Take B5P3N2 (Imm2). Which biaxial strain in the (010) plane gives it a band gap of 0.63 eV, to within 0.01 eV? We'll find out by running PBEsol in VASP. The choices are 0, +1, +2 and +3 %. Those are the only settings we can run.

Let's begin at 0 %. We get 0.43 eV. The first run used the extreme setting. Its value came out too low. That leaves one direction. We try +2 % and get 0.59 eV. That step went the right way, but not far enough. So we go further, to +3 %. We get 0.63 eV. Close enough to 0.63 eV. We can stop.